**Finding the pressure at which AlCo (CsCl type) reaches a set maximum zone-centre phonon frequency without LO shift**

Using PBE in Quantum ESPRESSO 7.5, runs at several settings of pressure are made until the maximum zone-centre phonon frequency without LO shift of AlCo (CsCl type) lies within 1 cm⁻¹ of 338 cm⁻¹. Results can be obtained for 0, 1.5, 3 and 6 GPa, and for no other settings.

Run one is made at 1.5 GPa and gives 333 cm⁻¹. Since the value is too low and a single run gives no direction, a second run follows at 6 GPa, with 347 cm⁻¹. A straight line through the last two runs reaches the target at about 3.1 GPa. The nearest available setting is 3 GPa, which gives 338 cm⁻¹. Here the result meets the target of 338 cm⁻¹ within the tolerance, and the search is finished.

The table below collects every run from the steps above, in the order they were carried out.

| pressure (GPa) | max. phonon at Γ, no LO shift (cm⁻¹) |
|---|---|
| 1.5 | 333 |
| 6 | 347 |
| 3 | 338 |